The volume per atom of ScTaPb2O6 (Pmm2) depends on the biaxial strain in the (001) plane, and MACE-MPA-0 runs in MACE 0.3.16 are used to find where it reaches 14.29 Å³, within 0.01 Å³. The set of permitted settings is limited to -1, -0.5, 0, +0.5 and +1 %.

The search starts at +1 %, where the result is 14.35 Å³.

It is known that stretching a crystal usually gives it more volume. As the value so far is too high, +0.5 % is the appropriate next setting. It yields 14.29 Å³. This is within the tolerance of the target, and the search ends after two runs.